We want the biaxial strain in the (0001) plane at which Ti6AlSiC4 (P-6m2) has a volume per atom of 12.811 Å³, to within 0.030 Å³. The runs below use PBE in VASP 6.6.1. Only the settings 0, +1, +2 and +3 % can be used here, so any value in between has to be judged from these runs.

At 0 %, the result is 12.424 Å³. At this point the result is too low. It is known that stretching a crystal usually gives it more volume. Following that, the next run uses +1 %, and the value there is 12.608 Å³. The last two runs suggest, by a straight line, a setting of about +2.1 %. At +2 %, the closest available, the result is 12.794 Å³. That result is close enough to the target, and the search ends.